In this section I look for the thickness of a hydrogen-capped film with (10-10) faces that brings the minimum direct gap of Ge3Sn (P-3m1) to 0.49 eV, within 0.05 eV, with calculations done in GPAW at the r2SCAN level. Only the settings 3.6, 7.2, 10.8 and 14.4 Å were available for the runs.

At 14.4 Å, the first calculation gives 0.37 eV. A value below the target was obtained in the first run, which used a setting at one end of the range. The search is therefore continued on the one remaining side, with 10.8 Å. The result is 0.52 eV. As this falls within the allowed deviation from 0.49 eV, the search stopped here, having taken two runs in total.